Biaxial strain in the (001) plane as a control of the mean nearest-neighbour distance in AgAuPt2 (P2/m)

Using PET-OMat-S in UPET, we search for the biaxial strain in the (001) plane at which AgAuPt2 (P2/m) has a mean nearest-neighbour distance of 2.83 Å, to within 0.01 Å. Calculations are available only at -1.5, -0.75, 0, +0.75 and +1.5 %.

We begin at −1.5 %, which gives 2.79 Å. The value so far is too low. Since stretching a crystal usually moves its atoms apart, the next run used 0 %, which gave 2.83 Å. The result meets the target of 2.83 Å within the tolerance, ending the search after two runs.